## Ca4PdO6 (R-3c): finding the biaxial strain in the (0001) plane that gives the wanted density

We calculate the density of Ca4PdO6 (R-3c) with PBE in VASP 6.6.1 at several values of the biaxial strain in the (0001) plane, and stop when it reaches 4.268 g/cm³ within 0.010 g/cm³. We restrict the search to -3.6, -2.4, -1.2 and 0 %, since the setup allows runs at these settings only.

The first run, at 0 %, gives 4.198 g/cm³. The current value is too low, and stretching a crystal usually lowers its density. The next run therefore uses -1.2 % and returns 4.269 g/cm³. The result matches 4.268 g/cm³ within the tolerance, and the search stops after two runs.